Search over the pressure for Na2MgC2O6 (R-3), target minimum direct gap 4.746 eV, tolerance 0.010 eV. Method PBE, program unnamed. Runs can be set up at 0, 2.5, 5 and 7.5 GPa. Intermediate settings are not possible.

The first calculation, at 0 GPa, yields 4.575 eV. The starting setting was the end of the available range, and its value was too low. The search can move in one direction only. Next: 5 GPa, giving 4.742 eV. That meets the target 4.746 eV within tolerance. Search stopped after two runs.